This study seeks the strain along [111] under uniaxial stress that brings the basal-plane lattice thermal conductivity at 300 K of SiC (zinc blende) to 439.1 W/(m K), within 6.0 W/(m K), by means of PBEsol calculations with GPAW 26.7.0. Calculations could be carried out only at -3, -1.5, +1.5 and +3 %.

A first calculation is made at +3 %, giving 392.5 W/(m K). A result that is too low at the outermost setting leaves only one direction open. The subsequent run therefore used -1.5 %, for which the value was 493.3 W/(m K). The straight line through the preceding two runs meets the target at roughly +0.9 %. At the nearest available setting, +1.5 %, the result is 438.5 W/(m K). The result agrees with the target of 439.1 W/(m K) within the tolerance, which concludes the search.